Identification of a crystal with a specified electron affinity among films that contain antimony

The task was to find which of 10 films that contain antimony has an electron affinity of 3.82 eV, within 0.02 eV. The electron affinity was calculated for one candidate at a time with PBE in CP2K. All calculations used structures previously relaxed at the PBEsol level.

Previously calculated band gaps of the candidates are listed below.

```
candidate         crystal structure                    film  band gap (eV)
CdSnSb2(11-20)                  R3m                   4.6 Å            0.7
Al3Ga2Sb5(100)                   C2                  19.4 Å            0.6
Ge2Sb2Te5(010)                   Cm                   6.0 Å            0.4
Ga3SbAs2(11-20)                P3m1                   4.1 Å            1.3
In2SbP(11-20)                  P3m1                   8.7 Å            1.1
BaTaSbO6(11-20)                P312                   5.4 Å            2.5
In5SbAs2P2(100)               I-4m2                   4.3 Å            1.1
Si15Sb2N18(0001)                  –  7 Å, Sb at the surface            1.6
InAlSb2(11-20)                  R3m                   4.5 Å            1.3
CoSbS(100)                   Pmn2_1                   3.6 Å            0.2
```

Earlier results for films that contain antimony showed that those with a larger band gap mostly had a smaller electron affinity. This trend was used to choose the next candidate. Run one was done for Si15Sb2N18(0001) and gave 3.75 eV. Too low. The next candidate, Ga3SbAs2(11-20), had a smaller band gap (1.3 eV) and gave 3.75 eV. To bring the value up, a smaller band gap was needed. In2SbP(11-20), at 1.1 eV, was calculated and returned 3.83 eV. This crystal fulfilled the target, 3.82 eV, and the search ended after three runs.